## Determination of the biaxial strain in the (10-10) plane at which Al2GaN3 (P3m1) attains a prescribed volume per atom

Calculations with PBE, performed with CP2K 2026.2, are used to establish at which biaxial strain in the (10-10) plane the volume per atom of Al2GaN3 (P3m1) comes to 11.145 Å³ within 0.020 Å³. The settings open to calculation are restricted to -0.75, 0, +0.75 and +1.5 %.

At 0 %, the first run yields 11.037 Å³. Because the current result is too low and stretching a crystal usually gives it more volume, the search proceeds to +0.75 %. The value found there is 11.155 Å³. With this result the target of 11.145 Å³ is reached within the tolerance, and the search is ended.